**Crystals of three elements: locating a target band gap**

Exercise: which of 11 crystals of three elements has a band gap of 4.6 eV, within 0.1 eV? The band gap is calculated one candidate at a time with PBEsol+D3(BJ) in SIESTA 5.4.2.

The table lists the mean nearest-neighbour distance of every candidate, taken from earlier calculations.

```
candidate	mean nearest-neighbour distance (Å)
MgCdS2 (P3m1)	2.450
Al2InN3 (I-4m2)	1.941
ZnHgSe2 (P-4m2)	2.499
In2SeS (P-3m1)	2.585
Si2GeO6 (C222)	1.633
ZnHgF4 (Cmmm)	2.058
MgZnO2 (Pmn2_1)	1.964
In5As2P3 (R3m)	2.555
GaInS2 (R3m)	2.433
ZnCd3Te4 (P-43m)	2.691
In6Sb5As (P3m1)	2.759
```

In earlier results for crystals of three elements, crystals with a larger mean nearest-neighbour distance mostly have a smaller band gap. This rule, which applies to crystals of three elements, directs the search. The first candidate is MgZnO2. Its band gap comes out as 2.0 eV. The result falls short of the target. We therefore choose Si2GeO6, whose mean nearest-neighbour distance is smaller (1.633 Å), and obtain 4.6 eV. This crystal is the one sought, and the search ends.